Determination of the biaxial strain in the (001) plane at which Ga3SbS4 (I4/mmm) attains a prescribed mean nearest-neighbour distance

The following question is considered: at which biaxial strain in the (001) plane is a mean nearest-neighbour distance of 2.65 Å obtained for Ga3SbS4 (I4/mmm), within 0.01 Å? It is answered by calculations with PBE in GPAW 26.7.0. The settings open to calculation are restricted to -4.5, -3, -1.5 and 0 %.

The search is begun at 0 %, where 2.71 Å is obtained. Because the current result is too high and stretching a crystal usually moves its atoms apart, the search proceeds to −1.5 %. The value found there is 2.69 Å. If the last two runs are joined by a straight line, the target is reached at about −4.5 %. The nearest setting that can be used is −4.5 %, where the value is 2.61 Å. A linear estimate from the last two runs places the target at about −3.0 %. The run is therefore made at −3 %, the nearest available setting, and yields 2.65 Å. The deviation from the target of 2.65 Å is within the tolerance, so the search stops here, after four runs in all.